The task is to find the pressure at which ZnSe (zinc blende) has a mean nearest-neighbour distance of 2.435 Å, within 0.001 Å. Each trial is an AM05 calculation in Quantum ESPRESSO. Only the settings 0, 0.5, 1, 1.5 and 2 GPa can be computed. Intermediate values are not available.

A first calculation at 0 GPa yields 2.441 Å. Our value is too high at this stage. Since pressure usually brings the atoms closer together, the next setting to try is 1 GPa, and it gives 2.429 Å. Drawing a straight line through the two most recent results, we expect the target near 0.50 GPa. We therefore run at 0.5 GPa, the closest setting to hand, and obtain 2.435 Å. That result is close enough to the target of 2.435 Å, and the search ends after three runs.